Calculations with PET-OMat-S in UPET 0.3.1 are used to identify which of 9 crystals that contain copper reaches a bulk modulus of 78 GPa, within 3 GPa. The candidates are treated one at a time. Previous calculations have established the volume per atom of all the candidates, which are summarised in the table below.

```
candidate           volume per atom (Å³)
CuPdSn2 (P-3m1)                    20.04
TiCu4Mo (F-43m)                    13.32
InCuSn (P3m1)                      21.86
VZnCu2S4 (I-4)                     18.79
Cu2HgSiSe4 (I-4)                   23.34
Al2CoCu (P2_1)                     12.70
NiCu2Ag (I4/mmm)                   12.96
Mn3ZnAl5Cu3 (P4mm)                 13.18
CdCuS2 (R3m)                       21.51
```

In crystals that contain copper, as earlier calculations show, a larger volume per atom mostly coincides with a lower bulk modulus. The search takes this tendency as its guide.

The first calculation, for Al2CoCu, yields 137 GPa.

Since the value is too high, the next candidate should have a larger volume per atom. VZnCu2S4, with 18.79 Å³, gives 77 GPa.

This crystal is therefore the one sought, and the search ends here.